The target for C (diamond) is a volume per atom of 9.05 Å³, within 0.50 Å³. The setting to find is the share of C replaced by Si, and r2SCAN calculations in VASP are used for it. The choice is limited to 0, 25, 50, 87.5 and 100 %. Settings in between can't be run.

The search begins at 25 %, with a result of 8.00 Å³. The value is below the target. To see which way the setting acts, we try 0 % and get 5.66 Å³. The direction was wrong. A run on the other side, at 50 %, gives 10.33 Å³. The search ends without a match. The target of 9.05 Å³ falls between the results for 25 % and 50 %, two neighbouring settings, and neither result is close enough. 25 % comes nearest with 8.00 Å³. Interpolating linearly puts the target at about 36 %.